Calculations with MACE-MPA-0 in MACE are run on 10 crystals that contain scandium in turn. The aim is a volume per atom of 27.202 Å³. The tolerance is 0.600 Å³.

For all candidates, the mean atomic mass is known in advance. It is listed in the following table.

<table>
<tr><th>candidate</th><th>structure</th><th>mean atomic mass (u)</th></tr>
<tr><td>ScAuO2</td><td>P6_3/mmc</td><td>68.48</td></tr>
<tr><td>Sc4InBN6</td><td>P3m1</td><td>32.46</td></tr>
<tr><td>ScAl2</td><td>cubic Laves</td><td>32.97</td></tr>
<tr><td>Y2Sc2AlInSb6</td><td>P2/m</td><td>95.01</td></tr>
<tr><td>Ba2ScNbSe6</td><td>Fm-3m</td><td>88.63</td></tr>
<tr><td>LuScSe3</td><td>R-3c</td><td>91.37</td></tr>
<tr><td>ScAl2GaP4</td><td>P4/mmm</td><td>36.57</td></tr>
<tr><td>YScIn2N4</td><td>P2/m</td><td>52.44</td></tr>
<tr><td>Y2ScAl3N6</td><td>P3m1</td><td>32.31</td></tr>
<tr><td>Ba2ScTaO6</td><td>Pmm2</td><td>59.66</td></tr>
</table>

For crystals that contain scandium, earlier results show a trend. Where the mean atomic mass is higher, the volume per atom is mostly larger. The choice of candidates follows this trend.

The first candidate is Ba2ScTaO6. Its volume per atom comes out as 14.542 Å³. The value falls short of the target. A crystal with a higher mean atomic mass is chosen next: Y2Sc2AlInSb6, at 95.01 u. It gives 27.523 Å³. This crystal meets the tolerance. The search among candidates is complete.